The minimum direct gap of crystals of space group C2/m and a search for a set value

We look for a crystal among 15 crystals of space group C2/m with a minimum direct gap of 3.3 eV. A result within 0.1 eV counts. Each candidate is calculated on its own with PBE in VASP.

The following table gives the formation energy of every candidate, taken from earlier calculations.

```
candidate   formation energy (eV/atom)
SiGe4SnN8                      -0.0045
Hf2SiGeO8                      -2.7148
AlInSi2O7                      -2.5392
KLaPdO3                        -2.0026
Y6GaInN8                       -1.2248
In4GeO8                        -1.4894
Mg4ZrSiO8                      -2.7946
Pb2SO5                         -1.4135
CsLuS2O8                       -2.1432
Ca4TeCI2                       -1.0445
TlAu3S2                        -0.0761
Sc2Al2InN5                     -1.0773
ScAl2Ga2N5                     -0.8169
NaSc2AgO4                      -2.5045
YInN2                          -0.7026
```

For crystals of space group C2/m, earlier results show that the formation energy and the minimum direct gap mostly move in opposite ways. So a higher formation energy points to a smaller minimum direct gap. I chose candidates with this in mind.

The first candidate is ScAl2Ga2N5. Its minimum direct gap comes out as 2.3 eV. Since the result is too low, we look for a lower formation energy. In4GeO8 has -1.4894 eV/atom. Its result is 1.1 eV. The result for In4GeO8 moved away from the target. This goes against the rule of thumb. So formation energy is not all that counts. We continue the search. Since the result is too low, we look for a lower formation energy. Mg4ZrSiO8 has -2.7946 eV/atom. Its result is 3.3 eV. That matches the target of 3.3 eV within the tolerance. The search ends with this crystal.